Which biaxial strain in the (001) plane brings the mean nearest-neighbour distance of Sr2TiNbO6 (I4/m) to 2.147 Å? We accept results within 0.003 Å. Each run is done with MACE 0.3.16 at the MACE-MPA-0 level. The list of possible settings is fixed: -3, -1.5, 0, +1.5 and +3 %. Runs at other settings are not possible.

The first run, at 0 %, gives 2.136 Å.
So far the result is too low. From physics, stretching a crystal usually moves its atoms apart. The next setting is chosen on the side this points to. +1.5 % gives 2.148 Å.
That is within the tolerance of the target. The search ends here.
Interpolated between the runs, the setting for exactly 2.147 Å is about +1.37 %.